The question: at which thickness of a film with (0001) faces does the surface energy of Ti3Se4 (P6_3/m) reach 0.719 J/m², within 0.005 J/m²? Calculations with PBE in GPAW answer it. Runs are available only at 3.6, 5.3, 7.1 and 8.9 Å.

The starting point is 8.9 Å. There the value is 0.760 J/m².

The search starts at the edge of the range of settings. That first value is already too high. So every remaining candidate lies on one side. Next comes 5.3 Å. The result is 0.722 J/m².

So 5.3 Å is the answer: it gives 0.722 J/m². The search used two runs.